# A step-by-step screen of elemental crystals for a wanted transverse speed of sound

This search asks which of 11 elemental crystals reaches a transverse speed of sound of 3.41 km/s, with a tolerance of 0.06 km/s. The calculations use SevenNet-l3i5 in SevenNet and treat the candidates one by one.

The volume per atom of each candidate is already known from earlier calculations, and the table below lists it.

| candidate | structure | volume per atom (Å³) |
|---|---|---|
| Sr | fcc | 54.8 |
| Te | P3_121 | 35.4 |
| Cr | bcc | 11.6 |
| Ag | fcc | 18.1 |
| Y | hcp | 32.9 |
| Ru | fcc | 14.0 |
| Tc | fcc | 14.6 |
| Cu | fcc | 11.8 |
| Ge | diamond | 23.8 |
| Se | Pm-3m | 22.6 |
| Ca | fcc | 42.3 |

To choose among the candidates, we rely on earlier results for elemental crystals. In those, a larger volume per atom has mostly been accompanied by a lower transverse speed of sound. To get started, we calculate Te and obtain 1.02 km/s. The result is too low. Following our rule, we turn to Cr, which has a smaller volume per atom of 11.6 Å³, and obtain 3.43 km/s. So this is the crystal we were looking for, with a result close enough to 3.41 km/s. The search took two runs.